Locating a target change in volume per atom among cadmium-doped crystals

The question is which of 10 cadmium-doped crystals has a change in volume per atom of 3.52 %, within 0.10 %. The change in volume per atom is calculated with MACE-MPA-0 in MACE 0.3.16, one candidate at a time.

For each candidate the distance to the site's neighbours is known from earlier calculations and appears in the following table.

```
candidate    crystal structure                                                              defect  mean distance to neighbours (Å)
Al2Ga3InSb6               P31m                                          Cd-doped, cell of 36 atoms                           2.8367
AlGa2In3N6                P3m1                                          Cd-doped, cell of 36 atoms                           2.2770
Pt                         fcc                                          Cd-doped, cell of 27 atoms                           2.8160
ScTlS2                P6_3/mmc  Cd-doped, +1% biaxial strain in the (0001) plane, cell of 32 atoms                           2.6993
Al2SbAs                  P-4m2                                          Cd-doped, cell of 32 atoms                           2.7375
Ag                         fcc                                          Cd-doped, cell of 27 atoms                           2.9606
GaInP2                   P-4m2                                          Cd-doped, cell of 32 atoms                           2.5846
ScGaCu2O4                P-3m1                                          Cd-doped, cell of 32 atoms                           2.2912
KAg2SbS4                 I-42m                                          Cd-doped, cell of 32 atoms                           2.6201
LiAgF2                   I-42d                                          Cd-doped, cell of 32 atoms                           2.1636
```

The choice is guided by earlier results for cadmium-doped crystals, in which the change in volume per atom is mostly smaller where the distance to the site's neighbours is larger.

1. For Cd-doped GaInP2, the first candidate, the change in volume per atom comes out as 1.21 %.
2. The result is too low, which points to a smaller distance to the site's neighbours. The next candidate is therefore Cd-doped LiAgF2, with a distance to the site's neighbours of 2.1636 Å, and it gives 3.46 %.

With this value inside the tolerance, the search is complete after two runs.